### Finding the pressure that gave SiO2 (Pa-3) a set density

The question was at which pressure the density of SiO2 (Pa-3) came to 4.550 g/cm³, within 0.004 g/cm³. This was answered by PBEsol calculations in CP2K. Settings available for the runs: 0, 1.5, 3 and 6 GPa. Nothing in between could be run.

First run at 0 GPa: 4.469 g/cm³. The value so far was too low. Since pressure raises the density, the next run used 3 GPa, on the side this pointed to, and gave 4.510 g/cm³. A straight line through the last two runs reached the target at about 5.9 GPa. The nearest available setting was 6 GPa, which gave 4.550 g/cm³. That met the target within the tolerance. The search was closed after three runs.

The full list of runs, in order of execution, is given below.

| pressure (GPa) | density (g/cm³) |
|---|---|
| 0 | 4.469 |
| 3 | 4.510 |
| 6 | 4.550 |